This section seeks the biaxial strain in the (0001) plane that brings the band gap of MgZnO2 (R3m) to 3.308 eV within 0.006 eV, using a series of HSE06@PBE calculations in GPAW. The crystal structures had been relaxed beforehand with PBE. The set of settings at which calculations were possible is limited to 0, +1, +2 and +3 %.

Calculated at 0 %, the value is 3.342 eV.

A value that is too high at an extreme setting leaves only one direction open. Accordingly, +1 % was examined next, and it gave 3.305 eV. This lies within the tolerance around the target of 3.308 eV, and the search ends after two runs.